This section looks for one among 8 crystals of space group P6_3mc with a band gap of 0.9 eV, within 0.1 eV. Candidates are calculated one at a time with revPBE in GPAW 26.7.0. The following table gives the mean atomic mass of every candidate. This property is known in advance.

| candidate | mean atomic mass (u) |
|---|---|
| ScAuGe | 105 |
| ScGaAu | 104 |
| HfC | 95 |
| Ga3As2P | 65 |
| SiC | 20 |
| NaSnN | 52 |
| ScAlAu | 90 |
| ScAuC | 85 |

Earlier results for crystals of space group P6_3mc show that those with a higher mean atomic mass mostly have a smaller band gap. This guides the choice. Ga3As2P is the first candidate. Its band gap is 0.4 eV. The result is too low. The next candidate is NaSnN, with a lower mean atomic mass of 52 u. It gives 0.9 eV. So this crystal meets the target of 0.9 eV. The search stops.